**Search among point defects in crystals that contain silicon for a target substitution energy**

Among 9 point defects in crystals that contain silicon, a substitution energy of 3.46 eV (tolerance 0.20 eV) is sought. Each candidate is calculated in turn with HSE06 using the unnamed plane-wave code.

From earlier calculations, the distance to the site's neighbours values are as follows.

```
candidate   crystal structure                      defect  mean distance to neighbours (Å)
NiSi2                fluorite  As-doped, cell of 24 atoms                            2.534
Mg2Si            antifluorite  Sn-doped, cell of 48 atoms                            2.852
Sc5Si3               P6_3/mcm  Ti-doped, cell of 48 atoms                            2.770
Ta5Si3                 I4/mcm  In-doped, cell of 32 atoms                            2.852
Ni3Si              Cu3Au type  Sb-doped, cell of 32 atoms                            2.539
WMoSi2Ge2                Amm2  Zr-doped, cell of 36 atoms                            2.710
WSi2                   I4/mmm  Al-doped, cell of 27 atoms                            2.648
SiC               zinc blende  Mg-doped, cell of 54 atoms                            2.098
Zr3SiGe2N8               Imm2  In-doped, cell of 28 atoms                            2.242
```

Earlier results for point defects in crystals that contain silicon show that those with a larger distance to the site's neighbours mostly have a lower substitution energy. This guides the choice.

The search starts with Sb-doped Ni3Si, which gives 1.14 eV.

Since the value is below the target, a candidate with a smaller distance to the site's neighbours follows: In-doped Zr3SiGe2N8, at 2.242 Å. Result: 5.99 eV.

The result exceeds the target. Next is a crystal with a larger distance to the site's neighbours, As-doped NiSi2 (2.534 Å), which gives 4.56 eV.

After three runs, no match was found. The results so far and the rule that guided the search place the wanted distance to the site's neighbours between 2.534 Å and 2.539 Å, and no untried candidate falls in that range. The closest result was that of As-doped NiSi2, at 4.56 eV.